The question addressed here is at which biaxial strain in the (001) plane the band gap of Ga5As4P (Imm2) reaches 0.259 eV, within 0.030 eV, and calculations with SIESTA 5.4.2 at the WC level are used to answer it. The structures had been optimised beforehand with r2SCAN, a different method from that of the present calculations. Only the settings -1.5, 0, +1.5 and +3 % are accessible to the calculations, which restricts the comparison to these points.

A calculation at 0 % provides the starting value of 0.727 eV.
This value is too high, and since a single run cannot show which direction to take, a second run is made at +3 %, giving 0.276 eV.
Since this meets the target of 0.259 eV within the tolerance, the search ended here, having required two runs in all.